# Search for a target ionisation energy among films that contain potassium

The aim is a crystal among 15 films that contain potassium whose ionisation energy is 4.2 eV, within 0.2 eV. The ionisation energy is obtained with PBEsol in VASP 6.6.1 for one candidate after another.

Earlier calculations provide the band gap of all candidates. They are listed here.

| candidate | crystal structure | film | band gap (eV) |
|---|---|---|---|
| K3SbS4(001) | I-43m | 15.3 Å | 2.1 |
| KNa2F3(001) | – | 8 Å, Na at the surface | 4.7 |
| K2S(111) | antifluorite | 17.0 Å | 2.2 |
| KNaSe(110) | half-Heusler | 5.2 Å | 2.0 |
| KBrO3(11-20) | R3m | 14.8 Å | 3.9 |
| KCl(001) | rock salt | 15.6 Å | 5.0 |
| KGdS2(11-20) | R-3m | 6.1 Å | 1.1 |
| K2SiF6(110) | Fm-3m | 5.7 Å | 6.9 |
| KAg2SbTe4(100) | I-42m | 7.3 Å | 0.4 |
| RbK2In3Te6(101) | – | 8 Å, K at the surface | 1.4 |
| K2ZnCdBi2(11-20) | P-6m2 | 4.8 Å | 1.0 |
| KAgTe(100) | P4/nmm | 7.1 Å | 1.1 |
| KBrF6(11-20) | R-3 | 11.3 Å | 3.7 |
| K2SeBr2O5(11-20) | – | 12 Å, Se at the surface | 2.3 |
| K4PdPt(11-20) | R-3m | 8.0 Å | 0.8 |

For films that contain potassium, earlier results link the band gap to the ionisation energy: where the band gap is larger, the ionisation energy is mostly higher. The choice of candidates follows this.

For K2SeBr2O5(11-20), the first candidate, the ionisation energy comes out as 5.9 eV. Since the value is above the target, KAg2SbTe4(100) is chosen for its smaller band gap of 0.4 eV. Its result is 4.2 eV. This crystal satisfies the target, and no further candidates are needed.